Question: which of 12 films that contain magnesium has a minimum direct gap of 2.219 eV, within 0.080 eV? We calculate the minimum direct gap with PBE in GPAW, one candidate at a time. Earlier calculations give the mean nearest-neighbour distance for each candidate, as follows.

| candidate | crystal structure | film | mean nearest-neighbour distance (Å) |
|---|---|---|---|
| MgHg2Te2Se(100) | I-4m2 | 4.6 Å | 2.70 |
| LiMgAs(110) | half-Heusler | 6.6 Å | 2.63 |
| MgZnSeS(11-20) | P3m1 | 10.1 Å | 2.38 |
| MgCdO2(110) | P4/mmm | 6.9 Å | 2.19 |
| Mg2Ti3O8(100) | C2/m | 4.9 Å | 1.91 |
| MgGeO3(001) | C2/m | 17.8 Å | 1.88 |
| MgC2(001) | I4/mmm | 5.6 Å | 1.58 |
| MgZn2CdS4(11-20) | P3m1 | 9.9 Å | 2.36 |
| MgCdTe2(11-20) | R3m | 4.6 Å | 2.75 |
| Mg2Ge(111) | antifluorite | 11.1 Å | 2.74 |
| MgSiP2(010) | Pna2_1 | 12.1 Å | 2.30 |
| MgO(0001) | P6_3/mmc | 12.7 Å | 2.03 |

In earlier results for films that contain magnesium, mean nearest-neighbour distance and minimum direct gap mostly move in opposite directions: a larger mean nearest-neighbour distance, a smaller minimum direct gap. That tells us where to look.

The first crystal calculated is Mg2Ge(111). Result: 0.726 eV. Too low, so we go to a smaller mean nearest-neighbour distance: MgO(0001) (2.03 Å), which gives 3.395 eV. Linear estimate from the last two results: a mean nearest-neighbour distance of about 2.34 Å. The closest remaining candidate is MgZn2CdS4(11-20) (2.36 Å). Result: 2.239 eV. So this is the crystal we were looking for.